Finding the biaxial strain in the (010) plane that gives WMo (Ama2) its target volume per atom

At which biaxial strain in the (010) plane does the volume per atom of WMo (Ama2) hit 16.764 Å³, within 0.030 Å³? We find out by running PBE calculations in VASP. Keep in mind that the calculations can only be done at 0, +1.2, +2.4 and +3.6 %.

At 0 %, the first result is 16.127 Å³. So far the result is too low. We know that stretching a crystal usually gives it more volume, so that points to +1.2 % as the next setting. It gives 16.331 Å³. From the last two runs, a linear estimate lands at about +3.7 %. The closest setting we can use is +3.6 %. Result: 16.753 Å³. That is inside the tolerance, so the search stops here after three runs.